On the share of Ge replaced by C required for a given lattice parameter c of Si3Ge5Sn2 (C2)

The question considered here is which share of Ge replaced by C gives Si3Ge5Sn2 (C2) a lattice parameter c of 8.65 Å, to within 0.02 Å. It is answered with r2SCAN calculations carried out in VASP 6.6.1. The set of settings at which calculations were possible is limited to 0, 6.67, 10 and 20 %.

Calculated at 6.67 %, the value is 8.94 Å. The result exceeds the target, but one run alone does not show which way to move. A second run at 20 % gives 8.66 Å. This value meets the target of 8.65 Å within the tolerance, so no further runs are required.